This search covers 8 crystals of space group R-3m that contain oxygen. The target is a formation energy of -1.094 eV/atom, with a tolerance of 0.050 eV/atom, and I calculate the candidates singly with AM05 in SIESTA. Here are the known values of the volume per atom for the candidates, taken from earlier calculations.

| candidate | volume per atom (Å³) |
|---|---|
| AlCuO2 | 10.0 |
| Mg3ZnSi2O8 | 9.6 |
| Mg3ZnSn2O8 | 11.6 |
| Na3AgO2 | 19.8 |
| Mg3ZnGe2O8 | 10.3 |
| CuScO2 | 12.7 |
| InCuO2 | 13.9 |
| Mg3ZnO4 | 9.6 |

Earlier results for crystals of space group R-3m that contain oxygen indicate that the formation energy tends to be higher when the volume per atom is larger, so I chose candidates with this in mind.

The first calculation, for CuScO2, gives -2.374 eV/atom. The value is below the target. I therefore chose Na3AgO2, with its larger volume per atom of 19.8 Å³, and got -0.885 eV/atom. Since the result is too high, I moved to InCuO2, whose volume per atom is smaller at 13.9 Å³. The result is -1.061 eV/atom. That result, -1.061 eV/atom for InCuO2, is close enough to -1.094 eV/atom, and the search ends here after three runs.